I ran PBE+D3(BJ) in VASP 6.6.1 to find the biaxial strain in the (100) plane at which W2Se3S (Cm) reaches a band gap of 0.830 eV. The tolerance was 0.020 eV. Any run would have to use one of -3, -1.5, 0, +1.5 and +3 %.

At 0 %, the first result is 0.874 eV. This is too high. I needed a second point to see the direction. At +3 % I get 0.657 eV.

The results at 0 % and +3 % bracket the target. The next run was at +1.5 %, in between, and gives 0.830 eV. That is close enough to the target of 0.830 eV, and I stopped there.